# Worked example: choosing from crystals that contain gallium by band gap

Among 12 crystals that contain gallium, which one has a band gap equal to 0.4 eV, to within 0.1 eV? We answer this by calculating the band gap of candidates in turn, using PBE in VASP. Earlier calculations have provided the volume per atom for every candidate. These are collected in the following table.

```json
[
  {"candidate": "Sc3AlGa2N6", "structure": "P3m1", "volume per atom (Å³)": 13.0},
  {"candidate": "LaGaIn2O6", "structure": "R3", "volume per atom (Å³)": 13.1},
  {"candidate": "Al2GaInSb4", "structure": "I-42m", "volume per atom (Å³)": 31.6},
  {"candidate": "ScGa6InN8", "structure": "P-42m", "volume per atom (Å³)": 12.6},
  {"candidate": "Ga3In2As2P3", "structure": "Cm", "volume per atom (Å³)": 24.1},
  {"candidate": "Ga3In3SbAs5", "structure": "Cm", "volume per atom (Å³)": 27.6},
  {"candidate": "Ga2PCl", "structure": "R-3m", "volume per atom (Å³)": 20.7},
  {"candidate": "AlGa5Sb6", "structure": "C222", "volume per atom (Å³)": 30.1},
  {"candidate": "Al2GaInP4", "structure": "Pm", "volume per atom (Å³)": 22.1},
  {"candidate": "ScGa3B4O12", "structure": "R32", "volume per atom (Å³)": 9.7},
  {"candidate": "ScGa5Co", "structure": "P4/mmm", "volume per atom (Å³)": 16.3},
  {"candidate": "Ga7SbAs7P", "structure": "Cm", "volume per atom (Å³)": 24.1}
]
```

In earlier results for crystals that contain gallium, those with a larger volume per atom have mostly had a smaller band gap, so we choose candidates with this in mind. For the first candidate, Ga3In3SbAs5, we obtain a band gap of 0.0 eV. That is too low, so we turn to a crystal with a smaller volume per atom: Ga3In2As2P3, whose volume per atom is 24.1 Å³. It gives 0.5 eV. This is the crystal we were looking for, so the search ends here.